To find the biaxial strain in the (0001) plane at which the mean nearest-neighbour distance of MoP (WC type) comes to 2.448 Å (within 0.001 Å), I ran PBEsol calculations in CP2K. Keep in mind that calculations could only be done for 0, +1.2, +2.4 and +3.6 %.

Starting at +2.4 %, the result is 2.467 Å. Here the physics helps: stretching a crystal usually moves its atoms apart. With the current value too high, the search moves to +1.2 %, giving 2.457 Å. Based on a straight line through the previous two runs, about +0.1 % should do it. Running at 0 %, the nearest option, gives 2.448 Å. That matches 2.448 Å within tolerance, so the search is done.

Here are all the runs described above, in the order I made them:

```
strain (%)  mean nearest-neighbour distance (Å)
2.4                                       2.467
1.2                                       2.457
0                                         2.448
```